Which of 9 crystals of space group P2_1/c has a band gap of 2.87 eV, within 0.10 eV? We calculate the band gap for one candidate at a time, with MS2 in VASP. The structures used here had been relaxed with r2SCAN. The mean atomic mass of each candidate is already known:

| candidate | mean atomic mass (u) |
|---|---|
| YTaO4 | 56 |
| TaSeN | 91 |
| ScTaO4 | 48 |
| SiPb2Se4 | 108 |
| CaBiO3 | 59 |
| TaSN | 76 |
| NaSb | 72 |
| SrBiO3 | 69 |
| TaNO | 70 |

The choice is guided by earlier results for crystals of space group P2_1/c: there, a higher mean atomic mass mostly means a smaller band gap. We start with TaNO. Its band gap comes out as 2.06 eV. This is too low, so next is a crystal with a lower mean atomic mass: YTaO4, with 56 u. It gives 2.90 eV. This crystal is therefore the one looked for. Search complete after two runs.